## Finding the pressure that gives Sr2TiRuO6 (P4/mmm) a desired mean nearest-neighbour distance

For Sr2TiRuO6 (P4/mmm), we searched for the pressure that brings the mean nearest-neighbour distance to 2.098 Å, allowing a deviation of 0.001 Å, using PBE as implemented in the unnamed plane-wave code. Runs are available at 0, 2, 4 and 6 GPa and at no other settings.

Our first calculation was done at 0 GPa. It yields 2.120 Å. The value so far is too high. Since pressure usually brings the atoms closer together, the next run moved to 4 GPa, which gave 2.105 Å.

The linear estimate based on the last two runs is about 5.9 GPa. Running at 6 GPa, the nearest setting on offer, gives 2.098 Å. The result falls within the tolerance, so this setting is the one we keep.